### Screening crystals that contain oxygen for a target elastic constant C11

Target: an elastic constant C11 of 253.49 GPa, within 9.00 GPa, among 12 crystals that contain oxygen. Calculations run one candidate at a time, with MACE-MPA-0 in MACE. Earlier calculations give the formation energy of every candidate:

\begin{tabular}{lr}
\hline
candidate & formation energy (eV/atom) \\
\hline
BaSrHfTaO6 (F-43m) & -3.2478 \\
CaZrTiPbO6 (P4mm) & -2.9025 \\
Mg6SnO7 (R-3m) & -2.5169 \\
TiNb3O8 (P-43m) & -2.6247 \\
ZnCdGeSnO6 (R3) & -1.6138 \\
La3ScO6 (R3) & -3.5229 \\
Sr3ZnO (Pm-3m) & -1.1442 \\
BaCa3O (Pm-3m) & -0.8511 \\
MgHg3S3O (P3m1) & -0.5450 \\
Ca3SiO (Pm-3m) & -1.5334 \\
BaNaCePO6 (F-43m) & -2.6277 \\
ZnCd4O5 (I4/m) & -1.1853 \\
\hline
\end{tabular}

For crystals that contain oxygen, earlier calculations found a lower elastic constant C11 mostly where the formation energy is higher. The next candidate is picked on that basis. Starting with Mg6SnO7: 265.78 GPa. That is too high, so the next candidate should have a higher formation energy: ZnCdGeSnO6, with -1.6138 eV/atom, which gives 257.68 GPa. Found after two runs: this crystal is within the tolerance of the target value.